### Screening crystals of three elements for a target minimum optical phonon frequency

Using PET-OMat-S in UPET 0.3.1, we calculate the minimum optical phonon frequency of 13 crystals of three elements one by one until one reaches 73.35 cm⁻¹ within 4.00 cm⁻¹. From earlier calculations, the bulk modulus of each candidate is known:

```json
[
  {"candidate": "Sc2FeSe4", "structure": "spinel", "bulk modulus (GPa)": 61},
  {"candidate": "Ti6PdPt", "structure": "P4/mmm", "bulk modulus (GPa)": 126},
  {"candidate": "NbNiGe", "structure": "P6_3mc", "bulk modulus (GPa)": 167},
  {"candidate": "TiTa4N5", "structure": "P-6m2", "bulk modulus (GPa)": 320},
  {"candidate": "CdCu2O3", "structure": "P6_3mc", "bulk modulus (GPa)": 110},
  {"candidate": "Fe5SnB2", "structure": "I4/mcm", "bulk modulus (GPa)": 151},
  {"candidate": "TiNbN2", "structure": "P3m1", "bulk modulus (GPa)": 209},
  {"candidate": "ZrWN2", "structure": "P6_3/mmc", "bulk modulus (GPa)": 294},
  {"candidate": "Si3Sn2C5", "structure": "P3m1", "bulk modulus (GPa)": 163},
  {"candidate": "Ga7As5P2", "structure": "R3m", "bulk modulus (GPa)": 64},
  {"candidate": "Hf2TiC3", "structure": "I4/mmm", "bulk modulus (GPa)": 232},
  {"candidate": "Mn3HgTe4", "structure": "P-3m1", "bulk modulus (GPa)": 14},
  {"candidate": "Ag2AuPd", "structure": "P-6m2", "bulk modulus (GPa)": 116}
]
```

The choice follows a trend in earlier results for crystals of three elements: a higher bulk modulus usually comes with a higher minimum optical phonon frequency. Our first calculation, on Si3Sn2C5, returns 80.96 cm⁻¹. Too high. The next candidate, Fe5SnB2, has a lower bulk modulus (151 GPa) and yields 88.74 cm⁻¹. With Fe5SnB2, the value moves away from the target despite the rule of thumb. The bulk modulus is thus not the only factor, and we go on. Since the value lies above the target, we choose a lower bulk modulus and calculate Ag2AuPd (116 GPa), which gives 36.34 cm⁻¹. A linear estimate from the last two results suggests a bulk modulus of about 141 GPa. Among those left, Ti6PdPt is nearest, at 126 GPa. Its result is 70.99 cm⁻¹. That matches the target of 73.35 cm⁻¹, and the search stops after four runs.